Using the unnamed code with r2SCAN, I went through 9 crystals that contain iodine one at a time to find one with a maximum zone-centre phonon frequency without LO shift of 684.89 cm⁻¹, within 20.00 cm⁻¹. Each candidate's mean atomic mass is already available. The list:

```
candidate         structure  mean atomic mass (u)
FePI                 Pmn2_1                  71.2
TlPbI3                 Cmcm                 158.5
K3I2Cl                P-3m1                  67.8
PbIF                 P4/nmm                 117.7
RbPbI3     cubic perovskite                 134.7
KAl4IO6              P6/mmm                  30.8
InI                    Cmcm                 120.9
KBi4IO6              P6/mmm                  91.5
Ag3IBr2               P-3m1                 101.7
```

Among crystals that contain iodine, a higher mean atomic mass has mostly gone with a lower maximum zone-centre phonon frequency without LO shift in earlier results, so the search uses that as a guide. The first run is for TlPbI3: 104.51 cm⁻¹. Too low. Going to a lower mean atomic mass, I picked KBi4IO6 (91.5 u), which gives 678.19 cm⁻¹. So this crystal is the one, and no further candidates need checking.